We have 8 crystals of space group P-3m1 that contain fluorine and want the one whose elastic constant C44 is 39.0 GPa, give or take 1.0 GPa. Each candidate is calculated separately with PET-MAD-S 1.6 in UPET.

Earlier calculations give the following formation energies for the candidates:

```
candidate   formation energy (eV/atom)
BaCa2F6                          −4.20
Ca2MgF6                          −4.05
Ca2PbF6                          −3.69
Rb4NbGaF12                       −3.22
Rb2LiRhF6                        −2.66
Rb4VGaF12                        −3.09
Rb4TaGaF12                       −3.27
Ba2MgF6                          −3.94
```

Among crystals of space group P-3m1 that contain fluorine, a higher formation energy has mostly gone together with a lower elastic constant C44 in earlier results, and we can use that to pick candidates. Starting with Rb4NbGaF12, the result is 7.7 GPa. That is too low, so the next candidate should have a lower formation energy: Ca2MgF6, with −4.05 eV/atom. It gives 62.5 GPa. A linear estimate from the last two results suggests a formation energy of about −3.69 eV/atom. Among those left, Ca2PbF6 is closest with −3.69 eV/atom. Its result is 38.8 GPa. So this crystal is the one, found after three runs.